Which of 11 crystals that contain tantalum has a mean nearest-neighbour distance of 2.75 Å, within 0.03 Å, was determined by calculating the mean nearest-neighbour distance of the candidates one by one with PBEsol in VASP 6.6.1. The table below summarizes the mean atomic mass of the candidates, which was known prior to the search.

```
candidate          structure  mean atomic mass (u)
TaSiC2                   R3m                    58
RbTaO3      cubic perovskite                    63
TaNb4N5                 Amm2                    62
TaAlO4               P-42_1m                    45
TaNb2VS10                 Cm                    53
La5YTa2O14              C2/m                    62
TaNb3As2N2                Cm                    80
Ta2S5                   Pbam                    75
TaVGe2                  Pmm2                    94
TaCoW2                 F-43m                   152
TiTaMo2              Heusler                   105
```

Candidates were selected with the help of earlier results for crystals that contain tantalum, which show that a higher mean atomic mass mostly coincides with a larger mean nearest-neighbour distance.

For TaNb2VS10, the first candidate, the mean nearest-neighbour distance was calculated as 2.30 Å. The value being below the target, the next candidate was TaVGe2, which has a higher mean atomic mass (94 u). It gave 2.62 Å. According to a linear estimate, the target corresponded to a mean atomic mass of about 111 u. The next candidate was TiTaMo2 (105 u), which gave 2.74 Å. Since this result lies within the tolerance, the search was concluded with this crystal.